The question is which of 10 crystals that contain sulfur has a maximum zone-centre phonon frequency without LO shift of 405 cm⁻¹, to within 10 cm⁻¹. Candidates are calculated one after the other with SevenNet-l3i5 in SevenNet 0.13.0.

The starting point is the mean nearest-neighbour distance of each candidate, taken from earlier calculations. The table lists them.

```
candidate   structure  mean nearest-neighbour distance (Å)
Ni3Se2S          P3m1                               2.2319
NaLiS2           P3m1                               2.4663
Ta2Nb4S15          Cm                               2.3997
Hf3NbS8         I-42m                               2.4833
Ge6Se5S          P2/m                               2.8065
MgAg2SnS4        Ama2                               2.4682
Li2Pd3SO8        R-3m                               1.8441
LiGaSeS    I2_12_12_1                               2.3839
BaTiS3           P3m1                               2.6169
SnPb4SeS4         R3m                               2.9946
```

In crystals that contain sulfur, the maximum zone-centre phonon frequency without LO shift and the mean nearest-neighbour distance have mostly varied in opposite directions in earlier results. The search relies on this tendency when choosing candidates.

The search starts with Hf3NbS8, which gives 379 cm⁻¹.

The target lies above this value. The next crystal should have a smaller mean nearest-neighbour distance, and Ta2Nb4S15, at 2.3997 Å, is chosen. Its result is 477 cm⁻¹.

Drawing a straight line through the two latest results gives a mean nearest-neighbour distance of roughly 2.4611 Å. Among those left, NaLiS2 lies nearest, at 2.4663 Å. It yields 408 cm⁻¹.

This crystal meets the target of 405 cm⁻¹ within the tolerance. Three runs were needed in total.